# Searching films with (001) faces for a chosen maximum atomic spin moment

Among 9 films with (001) faces, which one has a maximum atomic spin moment of 2.240 μB (within 0.100 μB)? We compute candidates singly with PW91 in SIESTA 5.4.2. The calculations start from structures already relaxed with PBEsol. Earlier calculations give the density of states near the Fermi level of each candidate, as the following table lists.

| candidate | crystal structure | film | DOS within 0.2 eV of the Fermi level (states/eV per atom) |
|---|---|---|---|
| FeGe(001) | P2_13 | 4.6 Å | 0.8 |
| FeB(001) | Pnma | 9.9 Å | 0.7 |
| Co(001) | fcc | 5.2 Å | 1.5 |
| Mn3Co2O5(001) | – | 11 Å, Co at the surface | 0.6 |
| Ni2Cu3(001) | C2/m | 15.9 Å | 0.9 |
| MnO(001) | – | 11 Å, Mn at the surface | 0.3 |
| Mg2Mn3O5(001) | – | 11 Å, Mg at the surface | 0.3 |
| Y4CrNi3(001) | – | 11 Å, Cr at the surface | 0.9 |
| Mn3Fe2O5(001) | – | 11 Å, Fe at the surface | 0.8 |

For films with (001) faces, earlier results link a higher density of states near the Fermi level mostly to a smaller maximum atomic spin moment. We pick candidates with this in mind.

The first candidate is MnO(001), and its maximum atomic spin moment comes out as 4.537 μB.

The value lies above the target, so the next candidate has a higher density of states near the Fermi level: Ni2Cu3(001) at 0.9 states/eV per atom, giving 0.324 μB.

A straight line through the last two results places the target at a density of states near the Fermi level of about 0.6 states/eV per atom. Among the remaining candidates, Mn3Co2O5(001) comes nearest, with 0.6 states/eV per atom, and gives 4.096 μB.

A linear estimate from the last two results suggests a density of states near the Fermi level of roughly 0.7 states/eV per atom. The closest remaining candidate is FeB(001) (0.7 states/eV per atom), which yields 2.214 μB.

This meets the target 2.240 μB, so this crystal is the one we look for. The search ends after four runs.